# Finding the biaxial strain in the (10-10) plane that gives MgZnCd4S6 (P3m1) a target volume per atom

Using PET-MAD-S 1.6 in UPET, the biaxial strain in the (10-10) plane was adjusted from run to run to bring the volume per atom of MgZnCd4S6 (P3m1) to 24.214 Å³, within 0.050 Å³. The available settings are limited to -2.4, -1.2, 0, +1.2 and +2.4 %.

The first run, at 0 %, gives 23.936 Å³. It is known that stretching a crystal usually gives it more volume. As the value at this point was too low, +1.2 % was chosen next and returned 24.188 Å³. This meets the target within the tolerance, and the search finished after two runs.